## Search for a specified maximum zone-centre phonon frequency without LO shift among crystals of space group P4/mmm that contain platinum

The objective is to find, among 10 crystals of space group P4/mmm that contain platinum, a crystal whose maximum zone-centre phonon frequency without LO shift is 259.62 cm⁻¹ within 5.00 cm⁻¹. Each candidate is calculated separately with SevenNet-l3i5 in SevenNet. The mean atomic mass of each candidate is already known and is listed below.

```
candidate  mean atomic mass (u)
Ti2CuPt                   88.59
Na2ZnPt                   76.61
Ga4AgPt                   96.97
Fe6CoPt                   73.64
FeNi6Pt                   75.39
Ni3PtSi8                  49.65
Zr2CuPt                  110.27
Al2PtRh                   87.99
Co2NiPt                   92.91
Ni9PdPt2                  85.40
```

Previous results for crystals of space group P4/mmm that contain platinum suggest that a higher mean atomic mass is mostly accompanied by a lower maximum zone-centre phonon frequency without LO shift. The next candidate is chosen on this basis.

The search begins with Fe6CoPt. Its maximum zone-centre phonon frequency without LO shift is calculated as 284.87 cm⁻¹. Since the result exceeds the target, the next candidate should have a higher mean atomic mass. This is Na2ZnPt (76.61 u), which gives 312.78 cm⁻¹. Contrary to the rule of thumb, the result for Na2ZnPt is further from the target than before. This shows that the mean atomic mass is not all that matters, and the search goes on. With the result too high, a candidate with a higher mean atomic mass is selected, namely Co2NiPt at 92.91 u. It yields 261.89 cm⁻¹. This crystal meets the target of 259.62 cm⁻¹ within the tolerance and is the one sought.